r2SCAN calculations with the unnamed code locate the thickness of a film with (10-10) faces giving TaNb2N3 (R32) a mean nearest-neighbour distance of 2.1494 Å (tolerance 0.0030 Å). Calculations are available only at 4.4, 5.9, 7.4 and 8.9 Å.

A first calculation at 5.9 Å yields 2.1104 Å.

A second point is needed, as the value is too low and its trend unknown. At 7.4 Å, it is 2.1393 Å.

The direction is right, the step too small. At 8.9 Å, further on, the result is 2.1497 Å.

This meets the target: 8.9 Å gives 2.1497 Å, after three runs in total.